To find the pressure that gives PbSb2O6 (P-31m) a minimum direct gap of 2.93 eV within 0.01 eV, I ran r2SCAN calculations in VASP 6.6.1. The setup allows runs at 0, 1.5, 3, 4.5 and 6 GPa and at no other settings.

The first setting is 6 GPa. The result is 2.83 eV. With the first run at the limit of the range giving a value that was too low, every remaining setting lies on one side of it. Next in line was 3 GPa, which gave 2.88 eV. Drawing a straight line through the last two results puts the target near 0.0 GPa. I ran the nearest setting, 0 GPa, and got 2.93 eV. That is within the tolerance of the target, so the search ends here.